Search over biaxial strain in the (100) plane for the mean nearest-neighbour distance of HfSiSe (P4/nmm)

The aim was a mean nearest-neighbour distance of 2.691 Å for HfSiSe (P4/nmm), with a tolerance of 0.001 Å, reached by varying the biaxial strain in the (100) plane. All runs were done in GPAW at the r2SCAN level. Runs were available for -1, 0, +1 and +2 %, and only for these.

The first run, at -1 %, gave 2.677 Å.

The value so far was too low. Because stretching a crystal usually moves its atoms apart, the next run used +1 %, which gave 2.691 Å. The search ended here, since the result was within the tolerance.